We want to find the pressure at which Si7Sn3C2 (P3m1) has a lattice parameter c of 18.77 Å, to within 0.02 Å. The calculations use PET-OMAD-S in UPET. Only the settings 0, 2, 4, 6 and 8 GPa can actually be computed here.

We start at 6 GPa and get 18.61 Å. So far the result is too low. We know that pressure usually shortens the lattice parameters. That points us to 2 GPa, and this run gives 18.78 Å. That is within the tolerance, so the search ends here after two runs. Between the runs, interpolation suggests 18.77 Å is reached precisely at about 2.24 GPa.